At which biaxial strain in the (0001) plane does the density of BePdF6 (R-3) reach 4.630 g/cm³, within 0.010 g/cm³? We answer this with SevenNet-l3i5 calculations in SevenNet. The choice is limited to -3.6, -2.4, -1.2 and 0 %. A run at a setting in between is not possible.

The first run, at -3.6 %, gives 4.799 g/cm³. The last run gives a value that is too high. The next setting follows from the fact that stretching a crystal usually lowers its density. It is -1.2 %, and it gives 4.632 g/cm³. This is close enough to 4.630 g/cm³. The search ends after two runs.